**Determination of the share of Hf replaced by Ti at which HfSe2 (CdI2 type) attains a prescribed density**

Runs at different values of the share of Hf replaced by Ti were performed with r2SCAN+D3(BJ) in VASP in order to bring the density of HfSe2 (CdI2 type) to 5.765 g/cm³, within 0.100 g/cm³. Only the settings 0, 25, 50, 75 and 100 % could be sampled in the runs.

The first calculation, at 0 %, gives 7.424 g/cm³. With the first run placed at the extreme setting and its value too high, all remaining candidates lay on one side. Of these, 25 % was calculated next and yielded 6.923 g/cm³. A straight line through the last two results reaches the target at about 83 %. The nearest available setting, 75 %, gives 5.833 g/cm³. Since the deviation from 5.765 g/cm³ is within the tolerance, this setting was accepted and the search was terminated after three runs.